The biaxial strain in the (0001) plane is sought at which MgZnTe2 (P3m1) has a minimum direct gap of 2.319 eV, with a tolerance of 0.010 eV. Calculations with GLLB-SC in GPAW decide the question. All calculations use structures previously relaxed with PBEsol. The set of permitted settings is restricted to -1.6, -0.8, 0, +0.8 and +1.6 %.

A first calculation at -1.6 % returns 2.341 eV. With 0 %, the next run gives 2.224 eV. This setting was chosen because the first run, made at the outermost available setting, gave a value above the target, which leaves settings on one side only. With the target enclosed between the values at -1.6 % and 0 %, the next setting is -0.8 %, which lies between them. It yields 2.286 eV. Between the neighbouring settings -1.6 % and -0.8 % the result passes 2.319 eV, yet both results lie outside the tolerance. The best available setting is -1.6 %, giving 2.341 eV. A linear estimate puts the target at roughly -1.28 %.